It was to be found at which biaxial strain in the (0001) plane the band gap of SiC (wurtzite) comes to 2.81 eV, within 0.01 eV. For this, calculations were run with r2SCAN in GPAW 26.7.0. Calculations are restricted to the settings -0.75, 0, +0.75 and +1.5 %, and no others can be run.

The first run, at 0 %, gave 2.68 eV.

Too low a value was obtained, and one run does not show which way to go. A second run at +1.5 % gave 2.81 eV.

This lies within the tolerance, and the search was stopped after two runs.